Sought here is the pressure that gives AlRu (CsCl type) an electron mean free path at 300 K of 9.84 nm within 0.05 nm. The values come from r2SCAN in the unnamed code. At settings other than 0, 2.5, 5 and 10 GPa, no runs can be done.

At 0 GPa, the first run gives 8.76 nm.
With the first run at a limit of the range and its value too low, the remaining choices all lie on one side. The run at 2.5 GPa yields 9.04 nm.
Following a straight line through the last two runs leads to about 9.6 GPa. At 10 GPa, nearest to that, the result is 9.85 nm.
The target of 9.84 nm is met within the tolerance, and the search is complete after three runs.